### A search among crystals of space group P4mm for a chosen mean nearest-neighbour distance

The search covered 10 crystals of space group P4mm, and the aim was a mean nearest-neighbour distance of 2.599 Å, within 0.040 Å. The mean nearest-neighbour distance was obtained for each candidate in turn with PET-MAD-S 1.6 in UPET. For every candidate, the mean atomic mass had been known beforehand. The values are given below.

```
candidate	mean atomic mass (u)
HfTi2NbN4	52.9
ZnSn2Pb3Se6	116.5
CsRbAgSbI6	120.9
ZnSn2Pb3S6	93.1
NaSr2CBr	58.0
YSc4GaN6	35.2
AgSn	113.3
TiCo3Ru3Mo	78.0
TiMoGe2	72.3
ZnSn2Pb3Te6	140.8
```

The selection was guided by earlier results for crystals of space group P4mm, in which the mean nearest-neighbour distance was mostly larger where the mean atomic mass was higher.

For ZnSn2Pb3Te6, the first candidate, the mean nearest-neighbour distance was 3.052 Å. The value lay above the target. The next candidate therefore had a lower mean atomic mass: ZnSn2Pb3S6, with 93.1 u, which gave 2.649 Å. A straight line through the last two results put the target at a mean atomic mass of about 87.2 u. Of the candidates left, TiCo3Ru3Mo came nearest, at 78.0 u, and it gave 2.550 Å. After three runs, the search was brought to a close with no crystal found. The results gathered up to that point, read according to the guiding rule, placed the mean atomic mass of the sought crystal between 78.0 u and 93.1 u. No remaining candidate had a value in that interval, and the closest result had been 2.550 Å for TiCo3Ru3Mo.